Here I look among 10 crystals of space group P3m1 for one with an estimated Vickers hardness of 12.34 GPa within 0.10 GPa, calculating each candidate in turn with PBEsol in the unnamed plane-wave code. From earlier calculations, the candidates have the following bulk moduli.

```
candidate	bulk modulus (GPa)
GaIn5SbAs5	53.77
AlGaIn4P6	71.53
In6Sb3As2P	49.15
Al2InAs2P	70.26
AlIn3As3N	67.99
AlGaInN3	168.99
Ga2AsP	76.93
AlGa5As2P4	73.23
Ga4SbAs2P	65.50
Al3Ga3SbAs5	66.25
```

Earlier results for crystals of space group P3m1 show that those with a higher bulk modulus mostly have a higher estimated Vickers hardness. I use this to choose the next candidate.

I start with Ga4SbAs2P, whose estimated Vickers hardness comes out as 5.74 GPa. The value is too low, so the next candidate is AlGaInN3, with a higher bulk modulus of 168.99 GPa. It yields 12.36 GPa. This crystal is the answer, and I need no further candidates.